To find the thickness of a film with (0001) faces that gives ZnSnO3 (R-3) an electron affinity of 3.737 eV (within 0.050 eV), I ran a series of HSE06@PBE calculations in GPAW 26.7.0. Before these calculations, the structures had been relaxed with a different method, r2SCAN. Of all the settings one might want, only 4.7, 9.4, 14 and 18.7 Å can actually be computed.

Starting at 14 Å, the calculation gives 4.538 eV.

Since the result is too high and a single run cannot tell the direction, I checked 18.7 Å as well. The result there is 4.662 eV.

That moved away from the target, so I went to the other side, to 9.4 Å, which gives 4.329 eV.

The last step went the right way but not far enough, so the next run is at 4.7 Å, further on. It gives 3.753 eV.

That counts as a match for the target, and the search is finished after four runs.